For Pb2SeS (single layer), we search for the biaxial strain in its plane that brings the band gap to 1.69 eV, accepting any result within 0.01 eV. All runs use r2SCAN in VASP. Runs are available at -1.6, -0.8, 0, +0.8 and +1.6 % and at no other settings.

The first run, at 0 %, gives 1.82 eV.

The result is higher than wanted. Which way to move is not yet known from one run, so the next calculation is at −0.8 %. It gives 1.75 eV.

The linear estimate from the last two runs is about −1.49 %. The nearest setting we can use is −1.6 %, and it gives 1.69 eV.

This is within the tolerance, so the search is complete.